Task: among 11 crystals of space group P4mm, find one with a density of 8.640 g/cm³, within 0.200 g/cm³. Method: PBEsol. Program: SIESTA. One candidate per run.

Known mean atomic mass of the candidates:

```
candidate   mean atomic mass (u)
LiLaCu4Ge4                 69.06
Na2Mg2CS                   23.11
Mn2Pb2AsP                 105.03
W3MoO12                    52.47
CsTlICl                   124.91
LiLaAu4Ge4                122.42
CoAg                       83.40
LiLaAg4Ge4                 86.78
ReW2MoO12                  52.61
MgCdGe2O4                  43.25
Re2MoSeO12                 46.21
```

For crystals of space group P4mm, earlier results link mean atomic mass and density. A higher mean atomic mass mostly comes with a higher density. The choice below follows this.

LiLaCu4Ge4 is calculated first. The density is 6.677 g/cm³. The result is too low. Next is a crystal with a higher mean atomic mass: Mn2Pb2AsP, with 105.03 u. It gives 8.655 g/cm³. This crystal meets the target. The search is complete.